The question was at which share of W replaced by Mo the formation energy of WO3 (P2_1/c) would reach -2.08 eV/atom, within 0.01 eV/atom, and we answered it with PBEsol calculations in SIESTA. Only the settings 0, 50, 75 and 100 % are admissible for the calculations.

At 0 %, the starting point, the calculation gave -2.25 eV/atom. That first run, at the outermost setting, gave a value that was too low. Nothing lay past it, so we went the other way to 75 %, and the result was -2.08 eV/atom. That fell inside the tolerance, and we were done after two runs.